Tuning the volume per atom of AlB2N3 (I-4m2) by share of N replaced by P

A series of r2SCAN calculations in VASP 6.6.1 was undertaken to establish the share of N replaced by P at which the volume per atom of AlB2N3 (I-4m2) lies within 0.400 Å³ of 13.160 Å³. Only the settings 0, 16.7, 50, 83.3 and 100 % are open to calculation in the present work.

The initial run was made at 100 % and produced 14.319 Å³. The first run used the setting at one end of the range, and its value came out too high. That leaves only the settings on one side, so 50 % is tried next. It gives 10.458 Å³.

A straight line through the last two runs reaches the target at about 85 %. The nearest available setting is 83.3 %, which gave 13.012 Å³. This value agrees with the target of 13.160 Å³ within the tolerance, and the search ends here.